At which biaxial strain in the (0001) plane does the density of YSc2N3 (P-3m1) come to 4.97 g/cm³, within 0.02 g/cm³? The question is addressed by calculations with MACE-MPA-0, carried out in MACE. Calculations are available only at -4.5, -3, -1.5 and 0 %, so the question can be answered only for these settings.

The search begins at 0 %, where the result is 4.84 g/cm³. As the result is too low and stretching a crystal usually lowers its density, the search moves to -1.5 %. That run gives 4.96 g/cm³. With this value inside the tolerance, no further runs are needed.